### Number of layers needed for a chosen band gap in Sn2SeS3 (Cm)

At which number of layers does the band gap of Sn2SeS3 (Cm) reach 1.383 eV, within 0.020 eV? Calculations with r2SCAN+D3(BJ) in VASP are used to find out. Runs can be done only at 1, 2, 3 and 4 layers, and at no other settings.

Run one is at 3 layers and comes out at 1.236 eV.

That is below the target, and a single run does not show which way to move, so a second run is made at 2 layers. It gives 1.370 eV. That falls within tolerance, which finishes the search in two runs.